Finding the share of Se replaced by O at which the mean nearest-neighbour distance of ZnSe (zinc blende) is 2.131 Å, within 0.020 Å, took several PBEsol calculations in GPAW 26.7.0, which I describe below. Runs are possible only at 0, 25, 50, 75 and 100 %, so that is the set of settings to choose from.

My starting point was 25 %, and the result there was 2.190 Å. It was too high, and without a second point I had no idea which way to go, so I ran 0 % as well, giving 2.440 Å. This was in the wrong direction, so I switched to 75 %, on the other side, and got 2.057 Å. The last two runs, joined by a straight line, point to about 61 %. I ran the nearest setting available, 50 %, which came out at 2.131 Å. Since this lies within the tolerance, the search was complete after four runs.